The task is to find, among 16 crystals of space group P4/nmm that contain silver, one whose density is 8.17 g/cm³ to within 0.20 g/cm³. Each candidate is calculated in turn with PBE in VASP. The mean atomic mass of all candidates is known beforehand and is given in the table.

```
candidate  mean atomic mass (u)
CaAgOF                     45.7
NaAgPdH4                   34.5
SrAgSeF                    73.4
AgRh                      105.4
NiAg2Sn                    98.3
CoAg                       83.4
AlAg                       67.4
SrAgHSe                    68.9
EuAgPdAs2                 103.2
LaAgSO                     73.7
YAgAs2                     86.7
ZrAg                       99.5
MgAgSb                     84.6
SrAgSeBr                   88.6
BeAgP                      49.3
NaAgTe                     86.2
```

Earlier results for crystals of space group P4/nmm that contain silver show that those with a higher mean atomic mass mostly have a higher density. We use this to guide the choice.

The search starts at SrAgSeF, and the density we obtain is 5.88 g/cm³. The result is below the target, so the next candidate should have a higher mean atomic mass. We take ZrAg, whose mean atomic mass is 99.5 u, and get 8.14 g/cm³. This crystal meets the target of 8.17 g/cm³ within the tolerance, so it is the one we were looking for. The search took two runs.